The search looks among 11 films with (10-10) faces for one with a surface energy of 0.86 J/m², within 0.09 J/m². Candidates are calculated one by one with PET-OMat-S in UPET 0.3.1.

Earlier calculations give the mean nearest-neighbour distance for every candidate, as listed below.

```
candidate       crystal structure    film  mean nearest-neighbour distance (Å)
ReB2(10-10)              P6_3/mmc  10.1 Å                               1.9241
CdTe(10-10)              wurtzite   4.0 Å                               2.7997
YMg2(10-10)              P6_3/mmc   5.2 Å                               3.0798
WMoC2(10-10)                P-3m1   7.6 Å                               2.1337
MgSiN2(10-10)                R-3m   4.1 Å                               1.8375
AlAg(10-10)                 P-3m1   7.7 Å                               2.6872
PtSn(10-10)             NiAs type  10.7 Å                               2.7362
NbCrGe(10-10)               P-62m  11.6 Å                               2.5271
AlN(10-10)               wurtzite  16.2 Å                               1.8665
InN(10-10)               wurtzite  12.4 Å                               2.1361
Ta2NbN3(10-10)              P-62m   9.0 Å                               2.0486
```

Earlier results for films with (10-10) faces show that those with a larger mean nearest-neighbour distance mostly have a lower surface energy. This trend guided the choice of candidates.

WMoC2(10-10) comes first and gives a surface energy of 2.22 J/m². Too high, so the search moves to a larger mean nearest-neighbour distance. PtSn(10-10), with 2.7362 Å, gives 0.77 J/m². This is the crystal that was looked for, and the search ends.